Search over biaxial strain in the (001) plane for a target density of MgZnCd2S4 (Pm)

Task: find the biaxial strain in the (001) plane at which MgZnCd2S4 (Pm) has a density of 3.987 g/cm³ ± 0.007 g/cm³, using PBEsol in VASP. No setting other than -1.2, 0, +1.2 and +2.4 % can be run.

A first calculation at 0 % yields 4.032 g/cm³. The value so far is too high. Since stretching a crystal usually lowers its density, the next setting is +1.2 %, which gives 3.989 g/cm³. That meets the target 3.987 g/cm³ within the tolerance. Search complete after two runs.